Adjusting the strain along the line at right angles to a shortest lattice vector under uniaxial stress to set the minimum direct gap of MoTe2 (single layer)

At which strain along the line at right angles to a shortest lattice vector under uniaxial stress does the minimum direct gap of MoTe2 (single layer) reach 1.10 eV, within 0.01 eV? We answer this with r2SCAN calculations in GPAW 26.7.0. Runs are only possible at the following settings: -1.6, -0.8, 0, +0.8 and +1.6 %.

The first run, at 0 %, gives 1.13 eV. The result lies above the target. To learn which way to go, we add a run at -0.8 %, which gives 1.15 eV.

The result went in the wrong direction. A run at +0.8 %, on the other side, gives 1.10 eV. Since this lies within the tolerance, no further runs are needed.